### Biaxial strain in the (001) plane as a control parameter for the in-plane stress of Ga2InSbAs2 (Imm2)

At which biaxial strain in the (001) plane does the in-plane stress of Ga2InSbAs2 (Imm2) reach −1.5 GPa, within 0.2 GPa? This section answers the question with PET-OMat-S calculations in UPET 0.3.1. Calculations are available only at -2, -1, +1 and +2 %.

The first run, at +2 %, gives 1.5 GPa. It is known that more stretching needs more tensile stress. Given a result that is too high, the search continued with +1 %, which gave 0.7 GPa. A straight line through the last two runs reaches the target at about −1.8 %. The nearest available setting is −2 %, which gives −1.6 GPa. This lies within the tolerance, and the search ends after three runs.

Every run mentioned above appears in the following table, ordered as the runs were carried out.

<table>
<tr><th>strain (%)</th><th>in-plane stress (GPa)</th></tr>
<tr><td>2</td><td>1.5</td></tr>
<tr><td>1</td><td>0.7</td></tr>
<tr><td>−2</td><td>−1.6</td></tr>
</table>